**Volume per atom of FeCu6GeS8 (F-43m) as a function of biaxial strain in the (001) plane**

The target is a volume per atom of 17.29 Å³ for FeCu6GeS8 (F-43m), with a tolerance of 0.01 Å³. The setting varied is biaxial strain in the (001) plane, and each point is calculated with PBEsol in GPAW 26.7.0. The accessible settings are limited to -2.4, -1.6, -0.8 and 0 %.

The search begins at 0 %, with a result of 17.38 Å³. Because stretching a crystal usually gives it more volume, a value that is too high points to -1.6 % as the next setting. That run gives 17.21 Å³. A straight line through the last two runs reaches the target at about -0.85 %. The nearest available setting is -0.8 %, which gives 17.29 Å³. The tolerance is met, and the search concludes.